**Which of the crystals that contain scandium has the band gap I want?**

Which of 16 crystals that contain scandium has a band gap of 0.957 eV, within 0.200 eV? I calculated the band gap with PBE in CP2K, one candidate at a time. I used crystal structures that had already been relaxed with PBEsol.

Each candidate's mean atomic mass was available before the search:

\begin{tabular}{lr}
\hline
candidate & mean atomic mass (u) \\
\hline
ScTaO4 (Cmc2\_1) & 48 \\
Sc3AlO6 (R3) & 26 \\
Sc6InB2Sb (P4/mmm) & 53 \\
ScGaN2 (P4/mmm) & 36 \\
ScAuSe2 (P3m1) & 100 \\
Lu4ScAl2GaO12 (R3) & 53 \\
ScInSe3 (P6\_3/mmc) & 79 \\
ScHfCu2 (P4/mmm) & 88 \\
ScTaO2 (Pnnm) & 64 \\
Sc2AlInN4 (Pmm2) & 36 \\
Sc5In2N7 (C2/m) & 39 \\
ScAlO3 (C2/m) & 24 \\
ScTi4AlN2 (P-6m2) & 36 \\
YScTi2O7 (C2) & 31 \\
Sc2AlGaN4 (P4/mmm) & 30 \\
La2ScAlO6 (Fm-3m) & 45 \\
\hline
\end{tabular}

To pick the next candidate, I leaned on a pattern seen in earlier results for crystals that contain scandium: where the mean atomic mass is higher, the band gap is mostly smaller.

The search opens with Sc6InB2Sb, whose band gap turns out to be 0.000 eV. Falling short of the target, I turned to a crystal with a lower mean atomic mass, Sc5In2N7 at 39 u. It gives 0.992 eV. This crystal fits the target of 0.957 eV, and I stopped there after two runs.